The task is to find the pressure that brings the change in volume per atom of KBe2BO3F2 (R32) to -26.3 % within 0.7 %. I use r2SCAN in VASP for each run. I can only carry out calculations at 5, 10, 15 and 20 GPa and at no other setting.

I start at 10 GPa, which gives -22.9 %. Since the result is too high and a single run shows no direction, I add a run at 5 GPa. It yields -15.6 %. Since the last step went the wrong way, I reverse and calculate at 15 GPa. The result is -26.7 %. With this I have met the target of -26.3 % after three runs.